We search for the share of Te replaced by Se that brings the lattice parameter c of CdTe (wurtzite) to 7.3502 Å, within 0.0200 Å, using PBEsol calculations in Quantum ESPRESSO. Only the settings 0, 25, 50, 75 and 100 % are accessible to the calculations.

Starting at 0 %, the result is 7.5290 Å.

With the value of the first run too high at the extreme setting, the search can proceed in one direction only. It continues with 25 %, giving 7.4069 Å.

The direction was right, the step too short. A run further on, at 75 %, gives 7.1566 Å.

The target lies between the results at 25 % and 75 %, so 50 % is tried next. It gives 7.2826 Å.

Settings 25 % and 50 % are neighbours, and their results lie on either side of the target, 7.3502 Å. Neither is within tolerance, so no setting qualifies. The closest result is 7.4069 Å, for 25 %, and a straight line between the two reaches the target at about 36 %.